Using PBEsol in CP2K, I look for the pressure at which the volume per atom of BAs (zinc blende) equals 13.58 Å³, within 0.05 Å³. For this exercise, runs are possible at 0, 3, 6, 9 and 12 GPa only.

Starting at 0 GPa, I obtain 13.86 Å³. With the value too high, I look at what we know: pressure lowers the volume per atom. This points me to 6 GPa, and that run gives 13.30 Å³. I fit a straight line to the last two runs and read off about 3.0 GPa. The run at 3 GPa, the nearest available setting, gives 13.56 Å³. The result lies within the tolerance, so I am done after three runs.